### Finding the share of Sn replaced by C that gives Si3Sn (P3) the right lattice parameter a

The question is which share of Sn replaced by C gives Si3Sn (P3) a lattice parameter a of 6.64 Å, within a tolerance of 0.05 Å. Each step is a calculation with PBE, carried out in Quantum ESPRESSO. Runs are available at 0, 33.3, 66.7 and 100 % and at no other settings.

At 100 %, the opening run comes out at 5.99 Å. Since the opening run was already at an extreme setting and fell short, the search could only move in one direction from there. It turned next to 33.3 %, which yields 6.66 Å. The result sits close enough to the target to count as a hit, and the search finishes after two runs. Interpolation suggests that precisely 6.64 Å corresponds to a setting of about 35.3 %.